# Selecting among crystals that contain barium by Young's modulus

The question is which of 9 crystals that contain barium has a Young's modulus of 101 GPa, within 8 GPa. The Young's modulus is calculated for one candidate at a time, with HSE06 in the unnamed plane-wave code.

We already have the formation energy of each candidate from earlier calculations. The values are as follows.

| candidate | structure | formation energy (eV/atom) |
|---|---|---|
| Ba2TaGaO6 | Fm-3m | -2.8257 |
| BaCa3Sb2O | I4mm | -1.7548 |
| BaSrAgSbO6 | I-4 | -1.6704 |
| Ba4CaO5 | I4/m | -2.5894 |
| Ba3GaO | Pm-3m | -1.1673 |
| Ba2TiTaO6 | Fm-3m | -3.1206 |
| BaSrZrPdO6 | F-43m | -2.4230 |
| Ba2ZrPdO6 | Fm-3m | -2.4280 |
| BaMgGa3 | I-4m2 | -0.4295 |

Within crystals that contain barium, crystals with a higher formation energy mostly show a lower Young's modulus. This comes from earlier results. It guides which candidate we try. The first crystal tried is BaMgGa3. The result is 84 GPa. Since the result is too low, the next candidate has a lower formation energy. It is Ba3GaO, whose formation energy is -1.1673 eV/atom. The calculation gives 40 GPa. Against the rule of thumb, Ba3GaO moved the value away from the target. The formation energy is therefore not the only thing that matters. The search proceeds. Since the result is too low, the next candidate has a lower formation energy. It is BaCa3Sb2O, whose formation energy is -1.7548 eV/atom. The calculation gives 64 GPa. A linear estimate suggests a formation energy of about -2.6605 eV/atom. No remaining candidate is closer to this than Ba4CaO5, at -2.5894 eV/atom. The calculation gives 102 GPa. The search is complete. Ba4CaO5 reaches 102 GPa, within the tolerance.